Crystals that contain zinc with a prescribed minimum direct gap

Which of 12 crystals that contain zinc reaches a minimum direct gap of 3.5 eV, within 0.2 eV? Each candidate is calculated in turn with SCAN in VASP. The following table gives, for each candidate, the mean nearest-neighbour distance obtained in earlier calculations.

| candidate | structure | mean nearest-neighbour distance (Å) |
|---|---|---|
| ZnTe | zinc blende | 2.635 |
| ZnGeP2 | I-42d | 2.341 |
| ZnAlPS | R3m | 2.312 |
| LaZnPO | P4/nmm | 2.414 |
| ZnCO3 | R-3c | 1.449 |
| ZnTe | wurtzite | 2.635 |
| RbZn2BH2O3 | R32 | 1.630 |
| Zn2TeS | P3m1 | 2.411 |
| RbZn2BCl2O3 | R32 | 1.906 |
| ZnBeS2 | P-4m2 | 2.178 |
| ZnO | rock salt | 2.134 |
| ZnO | wurtzite | 1.969 |

For crystals that contain zinc, earlier results show that a larger mean nearest-neighbour distance mostly goes with a smaller minimum direct gap, and this guides the choice. For ZnCO3, the first candidate, the minimum direct gap comes out as 5.3 eV. Too high. Moving to a larger mean nearest-neighbour distance, the next candidate is RbZn2BCl2O3 (1.906 Å), which gives 4.7 eV. Since the result is too high, ZnBeS2 is taken next, with its larger mean nearest-neighbour distance of 2.178 Å. It gives 3.6 eV. The target of 3.5 eV is met by ZnBeS2, with 3.6 eV.